## Selecting from crystals that contain titanium by degree of spin polarisation near the Fermi level

With AM05 in VASP 6.6.1, the degree of spin polarisation near the Fermi level of 11 crystals that contain titanium is calculated in turn to find one within 4.0 % of 88.4 %.

The table lists the known mean atomic mass of every candidate.

```
candidate            mean atomic mass (u)
Sr2TiFeO6 (Fm-3m)                      37
Ti3Cu4 (I4/mmm)                        57
TiVO4 (I-4m2)                          27
Ti3Mn3Sn2 (P-6m2)                      68
TiSi2 (fluorite)                       35
Ti3Mn (Cu3Au type)                     50
TiCo3 (Cu3Au type)                     56
TiCrCN (R3m)                           31
TiCr3N4 (Pm-3m)                        32
SrTiFe2O6 (R32)                        34
TiNbAl2Co4 (P4/mmm)                    54
```

For crystals that contain titanium, earlier results link a higher mean atomic mass to lower values of degree of spin polarisation near the Fermi level in most cases, which guides the choice of candidate. Calculated first, SrTiFe2O6 gives 66.1 %. That is too low, so a crystal with a lower mean atomic mass comes next: TiVO4, with 27 u. It gives 89.2 %. This crystal is the one looked for, found after two runs.